Which of 10 crystals of space group Imm2 has an effective hole mass of 0.288 mₑ, within 0.020 mₑ? We calculate the effective hole mass one candidate at a time with r2SCAN in the unnamed code. Below is the minimum direct gap of each candidate, as found in earlier calculations.

```
candidate   minimum direct gap (eV)
Cu2GeTeS2                      0.48
Ga5As2P3                       1.68
Al5As2P3                       1.67
Al2Se2S                        2.75
Al2Ga2InN5                     1.92
In5As2P3                       0.57
Cd3TeSeS                       0.96
Cd4HgTe4Se                     0.62
YSc2Ga2N5                      1.44
Zn4CdTe4Se                     1.53
```

Among crystals of space group Imm2, a larger minimum direct gap has mostly gone with a larger effective hole mass in earlier results. We use that to guide the choice. The first candidate is Cd4HgTe4Se, and its effective hole mass comes out as 0.195 mₑ. Below the target. Cd3TeSeS has a larger minimum direct gap, 0.96 eV, and gives 0.251 mₑ. A linear estimate based on the last two results gives a minimum direct gap of roughly 1.18 eV. Among those left, YSc2Ga2N5 is closest at 1.44 eV. Its result is 0.440 mₑ. No candidate left to try has a minimum direct gap between 0.96 eV and 1.44 eV, which is where the results so far and the search rule place the wanted crystal. The search therefore ends without finding it. For reference, the closest value was 0.251 mₑ, for Cd3TeSeS.